We now ask at which strain along [0001] under uniaxial stress the minimum optical phonon frequency of RbLuSe2 (R-3m) reaches 68.19 cm⁻¹, to within 0.10 cm⁻¹, and we answer this with calculations using SevenNet-0+D3(BJ) in SevenNet. Here the choice is limited: a run can be performed at -3, -1.5, 0, +1.5 and +3 %, and at no other setting.

The search opens with a run at 0 %, which gives 65.68 cm⁻¹.

Since the result is too low and one point does not reveal the direction, we try +3 % next and obtain 58.31 cm⁻¹.

By a linear estimate from the last two runs, the target should lie at about -1.0 %. The run at -1.5 %, the nearest setting available, gives 68.17 cm⁻¹.

The result therefore lies close enough to the target of 68.19 cm⁻¹, and we stop after three runs.